At which share of Te replaced by Se does the mean nearest-neighbour distance of Ag2As2Te3S3 (Cm) reach 2.476 Å, within 0.004 Å? We answer this with calculations using PET-OMat-S in UPET. The runs are limited to 0, 33.3, 66.7 and 100 %.

The first setting tried is 33.3 %. It yields 2.463 Å.

The value falls short of the target. A second run is needed to see the trend. At 66.7 % we get 2.421 Å.

The result drifted from the target. So we turn around and run at 0 %. It gives 2.474 Å.

This result matches 2.476 Å within the tolerance. So the search is complete.